## Strain normal to the plane of Cu3Ag3Sn2 (Pm) as a function of biaxial strain in the (001) plane

We look for the biaxial strain in the (001) plane that brings the strain normal to the plane of Cu3Ag3Sn2 (Pm) to 1.9 %. A deviation of 0.4 % is allowed. The method is PBEsol, in VASP. The choice of setting is limited to -3, -1.5, +1.5 and +3 %.

Start at +1.5 %. The result is −1.3 %. The current value is too low. Physics tells us that a crystal that is stretched in a plane usually gets thinner across it. This points to −3 %, which gives 4.6 %. The last two runs give a straight line. It reaches the target at about −0.9 %. We run at −1.5 %, the nearest setting, and get 1.7 %. That is close enough. The search took three runs.

For reference, the table below shows each run in turn.

```
strain (%)  normal strain (%)
1.5                      −1.3
−3                        4.6
−1.5                      1.7
```